# Looking among crystals that contain lanthanum for a given Young's modulus

We want to find, among 14 crystals that contain lanthanum, a crystal whose Young's modulus is 160.48 GPa, allowing 7.00 GPa. The Young's modulus is calculated for one candidate after another with PET-OMat-S in UPET.

Before choosing, we list the volume per atom of each candidate, which earlier calculations have already provided.

\begin{tabular}{lrr}
\hline
candidate & structure & volume per atom (Å³) \\
\hline
LaFe2BiO6 & R3 & 12.7 \\
AcLa & P4/mmm & 40.9 \\
La2MnAlO6 & P4/mmm & 11.6 \\
LaZn & CsCl type & 26.6 \\
LaZrHf2 & Pmm2 & 25.4 \\
LiLa2NiSb4 & P-4m2 & 25.0 \\
La3Zn2Tl & P-3m1 & 28.5 \\
LaFeRu2O6 & R3 & 11.9 \\
La2O3 & P-4m2 & 18.9 \\
La3Sn & Cu3Au type & 32.0 \\
LaAl2FeO6 & Fm-3m & 10.5 \\
LaMn4In8 & I4/mmm & 19.3 \\
La3In4Cl & I4/mcm & 28.5 \\
Ba2LaAl3O9 & P-3m1 & 11.9 \\
\hline
\end{tabular}

In earlier results for crystals that contain lanthanum, the volume per atom and the Young's modulus mostly move in opposite directions: a larger volume per atom tends to come with a lower Young's modulus. This informs which candidate we take. The search begins with LiLa2NiSb4, whose Young's modulus turns out to be 75.40 GPa. The value falls short, so we go to LaFe2BiO6, whose volume per atom of 12.7 Å³ is smaller. We obtain 159.62 GPa. The search is complete after two runs, since this crystal meets the requirement.